We want to know at which share of La replaced by Zr the lattice parameter a of LaSi (Cmcm) reaches 4.3750 Å, within 0.0100 Å. We answer this with LAK calculations in VASP 6.6.1. Runs are available at 0, 6.25, 12.5 and 25 % and at no other settings.

We begin at 0 % and obtain 4.6568 Å. With the first run at a limit of the range and its value too high, the remaining choices all lie on one side. The run at 6.25 % yields 4.5901 Å.

At 25 %, the available setting closest to the linear estimate of 26.4 % from the last two runs, the result is 4.3695 Å. That is within the tolerance, and the search stops here, after three runs in total.